### Search over strain along [110] under uniaxial stress for a prescribed volume per atom in MgSe (rock salt)

The aim is to find the strain along [110] under uniaxial stress at which the volume per atom of MgSe (rock salt) equals 20.037 Å³ to within 0.010 Å³. Calculations were performed with PET-OMat-S+D3(BJ) in UPET. The computed settings are restricted to -0.75, 0, +0.75 and +1.5 %.

The initial calculation at +1.5 % yields 20.117 Å³.
The value obtained so far is too high, and stretching a crystal usually gives it more volume. The search therefore moved to +0.75 %, where the result is 20.033 Å³.
This value lies within the tolerance of the target, and the search stops here.